The question is at which biaxial strain in the (11-20) plane the strain normal to the plane of ZnTe (P6_422) reaches 2.759 %, within 0.300 %. Calculations with SevenNet-0+D3(BJ) in SevenNet answer it. Runs are available only at -2.4, -1.2, +1.2 and +2.4 %.

The search starts at +2.4 %. The result is -2.558 %. So far the result is too low. Because a crystal that is stretched in a plane usually gets thinner across it, the search moved to -1.2 %. That run gave 1.333 %. A straight line through the last two runs reaches the target at about -2.5 %. The nearest available setting is -2.4 %. It gives 2.750 %. This value lies close enough to the target of 2.759 %. The search is complete.

Each run described above appears in the table below. The order is the order of computation.

```json
[
  {"strain (%)": 2.4, "normal strain (%)": -2.558},
  {"strain (%)": -1.2, "normal strain (%)": 1.333},
  {"strain (%)": -2.4, "normal strain (%)": 2.750}
]
```